## Finding the strain along [0001] under uniaxial stress that gives MgZnO2 (P-6m2) a chosen volume per atom

For MgZnO2 (P-6m2), the volume per atom should reach 11.179 Å³, give or take 0.007 Å³. The setting varied is the strain along [0001] under uniaxial stress, and each run uses PBEsol in VASP. Runs are available only at the following settings: -0.8, 0, +0.8 and +1.6 %.

The first run, at 0 %, gives 11.193 Å³. At this point the value is too high. We know that stretching a crystal usually gives it more volume. Following that, the next choice is -0.8 %, and the result is 11.159 Å³. The search ends without a match. Settings -0.8 % and 0 % are neighbours, and the target of 11.179 Å³ falls between their results, yet both miss the tolerance. The nearer one is 0 %, which gives 11.193 Å³. Drawing a straight line between the two results puts 11.179 Å³ at roughly -0.33 %.